We look for the biaxial strain in the (001) plane that gives TiMoN2 (Imm2) a Debye temperature of 904 K, within 2 K. Each run is a PBEsol calculation in Quantum ESPRESSO 7.5. Runs were possible at a fixed set of settings only. These were -2.4, -1.6, -0.8 and 0 %.

We start at −1.6 %. The result is 928 K. That is too high. One run does not show which way to go, so we try 0 %. It gives 905 K. The result at 0 %, 905 K, is within range of 904 K. So 0 % is the answer, after two runs.